For GaIn2BN4 (Cm), the pressure yielding a lattice parameter b of 3.264 Å to within 0.004 Å is sought. PBE calculations with VASP are used for this purpose. The accessible settings were limited to 0, 2, 4 and 6 GPa, and no intermediate values were considered.

At 0 GPa, a value of 3.315 Å is obtained. The value obtained so far was too high. Since pressure usually shortens the lattice parameters, the search was moved to 2 GPa, where 3.288 Å was obtained. Linear estimation based on the last two runs gives a setting of about 3.8 GPa. The run at 4 GPa, the closest available, results in 3.264 Å. The target of 3.264 Å is thus met within the tolerance, and no further runs were required.